# Searching over biaxial strain in the (100) plane for a target density in Ga2Cd3SnO8 (Cm)

For Ga2Cd3SnO8 (Cm) I wanted the biaxial strain in the (100) plane at which the density reaches 6.28 g/cm³, within 0.01 g/cm³. I searched for it with PBE calculations in VASP. Runs can be done at -2, -1, 0, +1 and +2 % and at no other setting.

My first run was at 0 %. It gave 6.41 g/cm³. The value so far is too high. Since stretching a crystal usually lowers its density, I moved to +1 %, which gave 6.34 g/cm³. Drawing a straight line through the last two results, I expected the target near +1.9 %. The closest setting I could use was +2 %, which gave 6.28 g/cm³. Since this lies within the tolerance, no further runs were needed. The search took three runs in total.